## On the pressure required for a chosen density in CsYO2 (P6_3/mmc)

For CsYO2 (P6_3/mmc), the density is to be brought to 6.237 g/cm³, within 0.020 g/cm³, by varying the pressure. Calculations with PBEsol in GPAW supply the values. No setting other than 0, 1.5, 3, 4.5 and 6 GPa is available for a run.

The search begins at 0 GPa, which gives 5.886 g/cm³. The value so far is too low. Since pressure raises the density, the next setting is 3 GPa. It gives 6.077 g/cm³. The last two runs, joined by a straight line, meet the target near 5.5 GPa. Of the available settings, 6 GPa is closest. It gives 6.248 g/cm³. This meets the tolerance. The search is complete.